## Tuning the volume per atom of Hf4NbN5 (I4/mmm) by biaxial strain in the (100) plane

The question addressed is which biaxial strain in the (100) plane gives Hf4NbN5 (I4/mmm) a volume per atom of 11.184 Å³ to within 0.030 Å³. The answer comes from a series of PBE calculations in VASP. Calculations are limited to a fixed set of settings, namely -2.4, -1.2, 0, +1.2 and +2.4 %.

A first calculation at 0 % yields 11.498 Å³. The latest result is too high. The next setting is taken from the side indicated by the fact that stretching a crystal usually gives it more volume, so the search proceeds to -1.2 %, where the value is 11.332 Å³.

A straight line through the last two runs reaches the target at about -2.3 %. The nearest available setting is -2.4 %, which gives 11.163 Å³. Since the result falls inside the tolerance, the search is complete after three runs.